We look for an ionisation energy of 6.067 eV, within 0.070 eV, among 9 films with (10-10) faces. Each candidate is calculated separately. The method is PBEsol, the unnamed program.

We already have the band gap for all candidates from earlier calculations. They are listed below.

<table>
<tr><th>candidate</th><th>crystal structure</th><th>film</th><th>band gap (eV)</th></tr>
<tr><td>MgO(10-10)</td><td>P6_3/mmc</td><td>9.1 Å</td><td>3.1</td></tr>
<tr><td>AcN(10-10)</td><td>wurtzite</td><td>7.3 Å</td><td>0.2</td></tr>
<tr><td>K2Ge2Pb2O7(10-10)</td><td>P-3</td><td>15.0 Å</td><td>2.5</td></tr>
<tr><td>InAs(10-10)</td><td>wurtzite</td><td>7.5 Å</td><td>0.8</td></tr>
<tr><td>Ca2PbF6(10-10)</td><td>P-3m1</td><td>10.3 Å</td><td>4.7</td></tr>
<tr><td>CrF3(10-10)</td><td>R-3c</td><td>5.7 Å</td><td>0.5</td></tr>
<tr><td>AlCuO2(10-10)</td><td>P6_3/mmc</td><td>7.4 Å</td><td>1.4</td></tr>
<tr><td>Ge3Sn(10-10)</td><td>P-3m1</td><td>7.2 Å, H-capped</td><td>0.6</td></tr>
<tr><td>CsCaBr3(10-10)</td><td>P6_3/mmc</td><td>20.0 Å</td><td>4.2</td></tr>
</table>

We choose the next candidate with a rule from earlier results. For films with (10-10) faces, the ionisation energy is mostly higher when the band gap is larger. We start with MgO(10-10). The result is 5.305 eV. The result is too low. A crystal with a larger band gap should help. We choose CsCaBr3(10-10), at 4.2 eV, and get 6.097 eV. CsCaBr3(10-10) meets the target with 6.097 eV. The search took two runs.